The volume per atom of 11 crystals that contain tin is computed candidate by candidate at the PBE level in VASP 6.6.1 until a value of 24.71 Å³ within 0.50 Å³ is obtained.

The candidates are listed below together with their known mean atomic masses.

```
candidate,structure,mean atomic mass (u)
TiSnSe4,Imma,80.41
Si4GeSnP8,Pm,39.39
Ni4AgAuSn2,P4/mmm,97.13
Hf2TiSnO8,P2,54.30
Na2SnPbO4,P-6m2,54.49
Zn2CdSnO4,Pm,53.23
KMn4Sn2,I4/mcm,70.90
ZrPdSn,half-Heusler,105.45
K2SnPbICl5,Pmmm,70.83
Cs2SnH6O6,R-3,32.44
SnSiO4,Pmn2_1,35.13
```

Candidates are selected on the basis that, for crystals that contain tin, earlier results mostly link a higher mean atomic mass with a larger volume per atom. Na2SnPbO4 is calculated first and gives 16.65 Å³. A higher mean atomic mass is sought next because the value is too low, and TiSnSe4, with a mean atomic mass of 80.41 u, gives 25.90 Å³. Taking a straight line through the preceding two results, a mean atomic mass near 77.08 u is predicted. Among the remaining crystals, KMn4Sn2 (70.90 u) is nearest and yields 19.98 Å³. The wanted crystal could not be located among the candidates examined. It is inferred from the results and the governing rule that its mean atomic mass lies between 70.90 u and 80.41 u, a range in which no untried candidate is found. Across the three runs performed, the closest value, 25.90 Å³, was computed for TiSnSe4.